This section follows a search for the strain along [111] under uniaxial stress that gives Fe3O4 (Fd-3m) a density of 4.960 g/cm³, within 0.005 g/cm³, the density being calculated with CHGNet 0.3.0 in the chgnet package. The search is confined to the settings -2.4, -1.2, 0, +1.2 and +2.4 %, since these are the only ones at which a run can be made.

The first run, at 0 %, gives 4.950 g/cm³. It is known that stretching a crystal usually lowers its density. With the current value too low, this fixes the side on which the search must continue, and the run with -2.4 % returned 4.988 g/cm³. Because the target lies between what -2.4 % and 0 % give, a run at the intermediate setting -1.2 % follows, with the result 4.963 g/cm³. That is close enough to 4.960 g/cm³, so no further run is needed.